### Finding a crystal with the right elastic constant C12 among crystals of space group P3m1 that contain carbon

Let's find a crystal among 9 crystals of space group P3m1 that contain carbon whose elastic constant C12 is 104.24 GPa, within 2.00 GPa. We run MACE with MACE-MPA-0 on one candidate at a time. From earlier calculations, we already know the formation energy of each candidate:

| candidate | formation energy (eV/atom) |
|---|---|
| Ta2VWC2 | -0.457 |
| VGaGeC | 0.217 |
| TaGaGeC | 0.202 |
| TiAl2Mo3C2 | -0.357 |
| Zr3Ta3Al2C4 | -0.671 |
| HfMoC | -0.449 |
| Si2GeC3 | -0.041 |
| ZrSi3Ge2C2 | 0.003 |
| NbGaGeC | 0.219 |

Earlier results for crystals of space group P3m1 that contain carbon show that those with a higher formation energy mostly have a lower elastic constant C12, and we use this to guide the choice.

Our first choice is ZrSi3Ge2C2, and we get 79.97 GPa. As the result falls short of the target, TiAl2Mo3C2, with a lower formation energy of -0.357 eV/atom, is calculated next and gives 128.61 GPa. The result exceeds the target. The next choice, Si2GeC3, has a higher formation energy of -0.041 eV/atom and gives 104.52 GPa. That matches the target of 104.24 GPa, and we can stop after three runs.